Exercise: setting the density of Mo (bcc) by changing the share of Mo replaced by V

In this exercise, we look for the share of Mo replaced by V at which Mo (bcc) has a density of 10.54 g/cm³, to within 0.20 g/cm³. The calculations use PBEsol in Quantum ESPRESSO 7.5. In this exercise, calculations are limited to 0, 25, 50, 75 and 100 %.

We start at 75 % and get 7.67 g/cm³. This value is below the target. With only one point, the direction is not yet clear, so we try 100 % next and get 6.53 g/cm³.

That moved away from the target. We therefore turn around and try 50 %, which gives 8.73 g/cm³. A straight line through the last two runs reaches the target at about 9 %. The nearest available setting is 0 %, which gives 10.42 g/cm³. That is close enough: 0 % gives 10.42 g/cm³, within the tolerance. The search is finished after four runs.